### Locating the wanted mean nearest-neighbour distance among crystals that contain silicon

Which of 15 crystals that contain silicon has a mean nearest-neighbour distance of 2.3290 Å, within 0.0300 Å? Candidates are calculated one at a time with PET-OMat-S in UPET 0.3.1. Known mean atomic mass for all candidates:

```
candidate          mean atomic mass (u)
Si5C (P-3m1)                      25.41
NiPd3Pt2Si3 (Pm)                  94.71
Si4Ge5Sn (R3m)                    59.42
Si5Ge (C2/m)                      35.51
HfSi2C3 (P6_3mc)                  45.12
NbW3Si7Ge (Cm)                    76.14
CoNi3Si8 (R-3m)                   38.31
ZrNb2IrSi4 (Pm)                   72.70
CdW6SiSe6 (P-6)                  122.67
ZrHfTa2Si4 (Pmm2)                 92.99
Si4Ge3Sn2C3 (Cm)                  50.31
NiPd3Si8 (Pm-3m)                  50.22
Si3Ge7 (Imm2)                     59.27
CoNiPt2Si4 (Pm)                   77.52
TaSi2C3 (I-4m2)                   45.53
```

The choice is guided by earlier results for crystals that contain silicon: a higher mean atomic mass there mostly comes with a larger mean nearest-neighbour distance. Starting with NiPd3Pt2Si3, the result is 2.4183 Å. The result lies above the target, so the search moves to a lower mean atomic mass. CoNiPt2Si4, at 77.52 u, gives 2.3393 Å. The search stops here, since this crystal matches 2.3290 Å.